# Selecting a crystal from crystals that contain oxygen by its mean nearest-neighbour distance

To find the crystal among 16 crystals that contain oxygen whose mean nearest-neighbour distance is 1.9550 Å, within 0.0300 Å, the candidates were calculated one by one with VASP at the r2SCAN level. The following table gives the mean atomic mass of each candidate, which was known before the search.

| candidate | mean atomic mass (u) |
|---|---|
| CsAlO2 (Fd-3m) | 47.97 |
| NaInW2O8 (I-4) | 52.79 |
| CeSeO (half-Heusler) | 78.36 |
| BaSrP2O6 (Cm) | 38.29 |
| Al3In3WO12 (R3) | 42.17 |
| SnO2 (P1) | 50.24 |
| Ti2GePbO6 (P4mm) | 47.16 |
| MgBi2O6 (Cmmm) | 59.81 |
| SrBeO2 (Cmcm) | 32.16 |
| Zr2HfTiS2O6 (C2) | 47.41 |
| Ba3CdO4 (Amm2) | 73.55 |
| Ag2CO3 (C2/m) | 45.96 |
| CaSeO4 (I4_1/a) | 30.51 |
| BaVO3 (cubic perovskite) | 47.25 |
| VCrO4 (Cmcm) | 27.82 |
| HfW3O8 (C222) | 71.50 |

Previous results for crystals that contain oxygen reveal a tendency for a higher mean atomic mass to accompany a larger mean nearest-neighbour distance, and the candidates were chosen with this in mind. The search begins with BaSrP2O6, for which the calculation gives 1.7599 Å. The value is below the target, so the search moves to a candidate with a higher mean atomic mass. This is SnO2, whose mean atomic mass is 50.24 u, and it gives 1.9408 Å. This is close enough to the target of 1.9550 Å, so this crystal is the one that was sought, found after two runs.